Picking a crystal from the crystals of space group Pmm2 that contain germanium by its formation energy

Target: a formation energy of -0.3262 eV/atom, within 0.0300 eV/atom, among 12 crystals of space group Pmm2 that contain germanium. Calculations are PET-OMat-S in UPET 0.3.1, one candidate per run. Here is the mean nearest-neighbour distance of each candidate, as known from earlier work:

```
candidate,mean nearest-neighbour distance (Å)
Ge4Te2SeS,2.7043
CoMoSiGe,2.5246
Si5Ge2SnC4,2.0667
Ti2PdPtSiGe,2.5526
Ge2SeS,2.5749
ZrHfSiGe,2.7322
CoPdSiGe,2.3980
Si3Ge3PbC,2.2030
V2GeSnH2,2.1098
Si5Ge6Sn,2.4400
NiPtSiGe,2.3771
HfVSiGe,2.5669
```

For crystals of space group Pmm2 that contain germanium, earlier results suggest that when the mean nearest-neighbour distance is larger, the formation energy is mostly lower. That guides my next pick.

The first candidate is V2GeSnH2, and its formation energy comes out as -0.0468 eV/atom.

That is too high, so next is a crystal with a larger mean nearest-neighbour distance: NiPtSiGe, at 2.3771 Å. It gives -0.3345 eV/atom.

Good enough: this crystal meets the target, and it took two runs.